# Tuning the biaxial strain in the (111) plane to reach a chosen mean nearest-neighbour distance for Si4Ge3C (P-43m)

Task: find the biaxial strain in the (111) plane that gave Si4Ge3C (P-43m) a mean nearest-neighbour distance of 2.1556 Å, to within 0.0009 Å. The calculations were done with PBEsol in VASP. Runs could be carried out only at 0, +1, +2 and +3 %, so the search was restricted to these settings.

We began at 0 % and obtained 2.1429 Å. At this stage the value was too low. It is known that stretching a crystal usually moves its atoms apart. The search therefore continued with +2 %, and the result was 2.1557 Å. With the result inside the tolerance around the target of 2.1556 Å, the search finished after two runs.